Crystals that contain silicon: search for a given minimum optical phonon frequency

Goal: find among 9 crystals that contain silicon a crystal whose minimum optical phonon frequency is 60.0 cm⁻¹, within 5.0 cm⁻¹. Each candidate was calculated separately with PBE in VASP. Values of bulk modulus for all candidates were available from earlier calculations:

```
candidate  structure  bulk modulus (GPa)
NbNiSi      P4_2/mmc               159.0
ZrPtSi2       Pmn2_1               159.2
MoSi2         P6_222               206.8
Si3Sn          P-4m2                70.0
Si2Ge3Sn3       P3m1                50.4
OsSi           P2_13               211.6
WMoSi4          Cmmm               209.9
Si3Sn           Fmm2                64.1
SiC7           P-43m               333.9
```

The choice followed earlier results for crystals that contain silicon, in which a higher bulk modulus was mostly accompanied by a higher minimum optical phonon frequency. For WMoSi4, the first candidate, the result was 172.7 cm⁻¹. This was too high, so a crystal with a lower bulk modulus came next: NbNiSi, whose bulk modulus is 159.0 GPa. It gave 62.8 cm⁻¹. This was the crystal we were looking for, so the search ended after two runs.